**La4Ti3O12 (R-3): matching a target mean nearest-neighbour distance through the biaxial strain in the (0001) plane**

We searched for the biaxial strain in the (0001) plane at which La4Ti3O12 (R-3) had a mean nearest-neighbour distance of 2.013 Å, allowing a deviation of 0.001 Å. All runs used PBEsol in VASP. We could only run calculations at -2.25, -1.5, -0.75 and 0 %, so we limited the search to these settings.

The first run, at 0 %, gave 2.015 Å.

At this point the value was too high. We knew that stretching a crystal usually moves its atoms apart, so we chose -0.75 % as the next setting, on the side that this pointed to. It gave 2.009 Å.

The search finished with no match. Between the neighbouring settings -0.75 % and 0 % the result passed through the target of 2.013 Å, but neither run came within the tolerance. The closer of the two was 0 %, which gave 2.015 Å. A straight line through both results reached the target at about -0.25 %.